The task is to find, among 13 crystals of space group Cmmm, one with a density of states near the Fermi level of 0.58 states/eV per atom to within 0.03 states/eV per atom. I run LDA in SIESTA 5.4.2 for one candidate after another. For the structures, I used the result of a relaxation with PBEsol done before these runs. I start from the known mean atomic mass of the candidates, listed here.

| candidate | mean atomic mass (u) |
|---|---|
| Na3BiSe4 | 74.2 |
| MnFePdPt | 103.1 |
| RhIrO4 | 59.9 |
| NbVS4 | 45.3 |
| Co3Pd | 70.8 |
| VWSe4 | 91.8 |
| NbVO4 | 34.6 |
| NbWSe4 | 98.8 |
| MnCo2Pd5 | 88.1 |
| CoW5 | 163.0 |
| TaWSe4 | 113.4 |
| HfTa3 | 180.3 |
| Li3BiSe4 | 68.2 |

For crystals of space group Cmmm, earlier results link a higher mean atomic mass to a higher density of states near the Fermi level in most cases. I pick candidates with this in mind. My first run is for CoW5, and the result is 0.97 states/eV per atom. The result is above the target. Next is MnFePdPt, with a lower mean atomic mass of 103.1 u, which gives 1.06 states/eV per atom. The result for MnFePdPt moved away from the target, against the rule of thumb, so the mean atomic mass is not all that counts. I continue the search. To bring the value down, a candidate with a lower mean atomic mass is taken: NbVS4, at 45.3 u. The result is 0.64 states/eV per atom. A linear estimate from the last two results gives a mean atomic mass of roughly 37.0 u. The closest remaining candidate is NbVO4 (34.6 u), which yields 0.59 states/eV per atom. With this crystal the search is complete after four runs.